The pressure at which Li2S (antifluorite) reaches the target minimum optical phonon frequency

For Li2S (antifluorite), the minimum optical phonon frequency is to be brought to 446.6 cm⁻¹, within 9.0 cm⁻¹, by varying the pressure. Calculations with PBEsol in VASP supply the values. Calculations are available only at 0, 5, 10, 15 and 20 GPa.

Starting at 0 GPa, the calculation returns 337.9 cm⁻¹. A value too low at the extreme setting leaves settings on one side only. Of these, 10 GPa comes next. Its result is 447.1 cm⁻¹. This is within the tolerance, and the search ends.